Search for a given maximum gap near the Fermi level among silicon-doped crystals

The question addressed here is which of 15 silicon-doped crystals has a maximum gap near the Fermi level of 0.84 eV, within 0.10 eV. The maximum gap near the Fermi level is calculated for one candidate at a time with r2SCAN in VASP.

Previous calculations have established the distance to the site's neighbours of each candidate, and these values are summarized in the table.

| candidate | crystal structure | defect | mean distance to neighbours (Å) |
|---|---|---|---|
| Al5InP6 | C222 | Si-doped, cell of 24 atoms | 2.472 |
| AlGa3SbAs3 | Pmm2 | Si-doped, cell of 32 atoms | 2.410 |
| Al4C3 | R-3m | Si-doped, cell of 28 atoms | 1.914 |
| B6P5N | Cm | Si-doped, cell of 48 atoms | 1.834 |
| ZnCu2GeS4 | I-4 | Si-doped, cell of 32 atoms | 2.155 |
| AlIn3P4 | P-43m | Si-doped, cell of 32 atoms | 2.309 |
| GaAlN2 | P3m1 | Si-doped, cell of 36 atoms | 1.773 |
| ZnGa2S4 | I-4 | Si-doped, cell of 35 atoms | 2.248 |
| Ga2InAs2P | Imm2 | Si-doped, cell of 30 atoms | 2.454 |
| AlGa3P4 | P-4m2 | Si-doped, cell of 32 atoms | 2.394 |
| B3AsP2 | Pmm2 | Si-doped, cell of 24 atoms | 2.210 |
| CuBS2 | I-42d | Si-doped, cell of 32 atoms | 2.148 |
| Ga5As3P2 | I-4m2 | Si-doped, cell of 30 atoms | 2.382 |
| LiAsF6 | R-3 | Si-doped, cell of 32 atoms | 1.686 |
| SrAlSnH | P3m1 | Si-doped, cell of 36 atoms | 2.500 |

Among silicon-doped crystals, previous calculations indicate that a larger distance to the site's neighbours generally accompanies a smaller maximum gap near the Fermi level. The search is directed accordingly.

1. The initial candidate, Si-doped GaAlN2, gives a value of 3.40 eV.
2. This result is too high, so a crystal with a larger distance to the site's neighbours is taken next: Si-doped ZnGa2S4, whose distance to the site's neighbours is 2.248 Å. It gives 2.80 eV.
3. Since the value exceeds the target, the search turns to a crystal with a larger distance to the site's neighbours, namely Si-doped SrAlSnH (2.500 Å). The result is 0.86 eV.

The result matches the target of 0.84 eV, so this crystal is the one sought, found after three runs.